Exercise: setting the minimum direct gap of GaAlN2 (P3m1) by changing the biaxial strain in the (0001) plane

At which biaxial strain in the (0001) plane does the minimum direct gap of GaAlN2 (P3m1) reach 4.221 eV, within 0.002 eV? We answer this with GLLB-SC calculations in GPAW 26.7.0. For the geometry, we used structures that had already been relaxed with PBE. Keep in mind that runs exist for -3, -2, -1 and 0 % only.

At 0 %, the first calculation gives 4.126 eV. Our first run sat at the end of the range of settings, and its value came out too low. Only settings on one side remain, so we try -2 % next, which gives 4.216 eV.

That moved toward the target, but not far enough. The next run is further on, at -3 %, and gives 4.221 eV. That is close enough to the target of 4.221 eV, and we stop after three runs.